# Biaxial strain in the (11-20) plane needed for a chosen density in AlInSbP (P3m1)

The aim here is to find the biaxial strain in the (11-20) plane at which AlInSbP (P3m1) has a density of 4.427 g/cm³, give or take 0.006 g/cm³. Each run uses PET-OMAD-S in UPET. For this, the options are 0, +0.75, +1.5 and +2.25 %, with nothing outside that list.

We start at 0 %, which gives 4.508 g/cm³. The value so far is too high. Since stretching a crystal usually lowers its density, the next run uses +0.75 %, which gives 4.467 g/cm³. A linear estimate from the last two runs points to about +1.48 %. The closest setting we can use is +1.5 %, and it gives 4.423 g/cm³. Close enough to 4.427 g/cm³, so no further runs are needed.